### The density of crystals that contain titanium and the search for a wanted value

We seek, among 14 crystals that contain titanium, a crystal with a density of 19.274 g/cm³ to within 0.300 g/cm³. Each candidate is calculated in turn with PBE, using the unnamed plane-wave code. The candidates are listed below together with their mean atomic mass, which is known already.

```
candidate     structure  mean atomic mass (u)
Ti3VO8             P2/m                  26.9
TiPt8            I4/mmm                 178.7
TiTa2NbC4           R3m                  68.8
ZrHfTi2O8         P-4m2                  41.1
HfTi2Ta2NbN6       Pmm2                  67.8
TiPd          CsCl type                  77.1
Ti2Ta2Si3Ge          Pm                  76.8
Hf2TiNbO8          C2/m                  52.1
Ti3SiGe4          P-43m                  57.8
Li2TiCoO4           P-1                  23.1
TiTaN2           P4/mmm                  64.2
Ti2CuS4          spinel                  41.1
TiNbAlC          P6_3mc                  44.9
Zr2TiSe6           Immm                  78.2
```

Previous calculations on crystals that contain titanium indicate that the density is mostly higher where the mean atomic mass is higher. This relation, limited to crystals that contain titanium, is used to choose the next candidate.

1. The first candidate is Hf2TiNbO8, whose density comes out as 7.114 g/cm³.
2. The value is below the target, and the next candidate is therefore TiPt8, whose mean atomic mass of 178.7 u is higher. Its result is 19.164 g/cm³.

With this value inside the tolerance, the crystal in question has been found.